Runs with PBE+D3(BJ) in VASP 6.6.1 are used to find the biaxial strain in the (001) plane that brings the volume per atom of Al2Se2BrCl (Pmm2) to 22.18 Å³, within 0.07 Å³. The choice is limited to -2.4, -1.2, 0, +1.2 and +2.4 %, since runs are possible only there.

The first run, at +1.2 %, gives 22.92 Å³. The value so far is too high. Since stretching a crystal usually gives it more volume, the next setting is 0 %, which gives 22.55 Å³.

A straight line through the last two runs reaches the target at about -1.2 %. The nearest available setting, -1.2 %, gives 22.21 Å³. That is close enough to 22.18 Å³. The search needed three runs in all.

The table below lists all runs in the order in which they were made.

```json
[
  {"strain (%)": 1.2, "volume per atom (Å³)": 22.92},
  {"strain (%)": 0, "volume per atom (Å³)": 22.55},
  {"strain (%)": -1.2, "volume per atom (Å³)": 22.21}
]
```